The question is which of 8 crystals that contain phosphorus has a band gap of 1.36 eV, to within 0.05 eV. The band gap is calculated for one candidate at a time with ABINIT at the PBE level. Previous calculations provide the formation energy for all of the candidates. These values are given below.

```
candidate    structure  formation energy (eV/atom)
Al4AsP3           Amm2                     −0.5962
OsWP4               Cm                     −0.2423
Al2GaP3          I-4m2                     −0.5661
K3P           P6_3/mmc                     −0.2321
Al2GaIn5P8        Amm2                     −0.3454
InB3P4             R3m                     −0.1506
AlGaIn2AsP3         Pm                     −0.3296
In2PN             P3m1                      0.1091
```

Earlier results for crystals that contain phosphorus show that those with a higher formation energy mostly have a smaller band gap, and this guides the choice of candidate. Starting with K3P, one obtains a band gap of 0.21 eV. Being too low, the result points towards a lower formation energy. The choice falls on Al4AsP3 (−0.5962 eV/atom), which gives 1.35 eV. The result agrees with the target of 1.36 eV to within the tolerance, so this crystal is the one required.